**A chosen lattice parameter a for SrCd2AsP (P4mm), reached by varying the share of Cd replaced by Ag**

We look for the share of Cd replaced by Ag that brings the lattice parameter a of SrCd2AsP (P4mm) to 4.346 Å (tolerance 0.004 Å), calculating with PBEsol in the unnamed plane-wave code. Calculations can be done at 0, 8.33, 12.5 and 25 % and at no other setting.

At 12.5 %, the result is 4.329 Å. That falls short of the target. A second run at 8.33 % should show the direction, and it gives 4.345 Å. This meets the target, and we stop.